Locating the wanted surface energy among films that contain arsenic

Among 9 films that contain arsenic, the workflow seeks one with a surface energy within 0.01 J/m² of 0.65 J/m², calculating the surface energy with PET-OMat-S+D3(BJ) in UPET for one candidate at a time. The table lists the mean nearest-neighbour distance for each candidate, taken from earlier calculations.

<table>
<tr><th>candidate</th><th>crystal structure</th><th>film</th><th>mean nearest-neighbour distance (Å)</th></tr>
<tr><td>AlInAsP(11-20)</td><td>R3m</td><td>4.0 Å</td><td>2.3995</td></tr>
<tr><td>Ga6As5P(010)</td><td>Cm</td><td>11.9 Å</td><td>2.4142</td></tr>
<tr><td>AlGaIn3As5(010)</td><td>Cm</td><td>4.2 Å</td><td>2.4902</td></tr>
<tr><td>K5Sr2As3(100)</td><td>I4/mmm</td><td>8.1 Å</td><td>3.2566</td></tr>
<tr><td>Ga3SbAs2(100)</td><td>I-4m2</td><td>4.2 Å</td><td>2.4633</td></tr>
<tr><td>GaAs(10-10)</td><td>wurtzite</td><td>6.9 Å</td><td>2.4225</td></tr>
<tr><td>GaInBiAs(11-20)</td><td>R3m</td><td>6.7 Å</td><td>2.5870</td></tr>
<tr><td>InAgAsI(11-20)</td><td>R3m</td><td>4.3 Å</td><td>2.6037</td></tr>
<tr><td>InAs(110)</td><td>zinc blende</td><td>8.6 Å</td><td>2.6429</td></tr>
</table>

Among films that contain arsenic, earlier results show that a larger mean nearest-neighbour distance mostly goes with a lower surface energy. This guides the choice of candidates. K5Sr2As3(100) comes first and gives 0.49 J/m². Since the value is too low, the next candidate is InAs(110), whose mean nearest-neighbour distance is smaller (2.6429 Å). Result: 0.65 J/m². The crystal therefore meets the target 0.65 J/m², which completes the search.